**Pressure required for a given density of WSnTe4 (P3m1)**

Problem: find the pressure at which the density of WSnTe4 (P3m1) reaches 8.244 g/cm³ within 0.050 g/cm³. The density is calculated with rev-vdW-DF2 in VASP 6.6.1. Calculations are available only at the following settings: 0, 1.5, 3 and 4.5 GPa.

Starting at 3 GPa, the result is 8.535 g/cm³. It is known that pressure raises the density. With the present value too high, the next run uses 1.5 GPa and gives 8.241 g/cm³. The tolerance is met, and no further runs are needed. The search took two runs.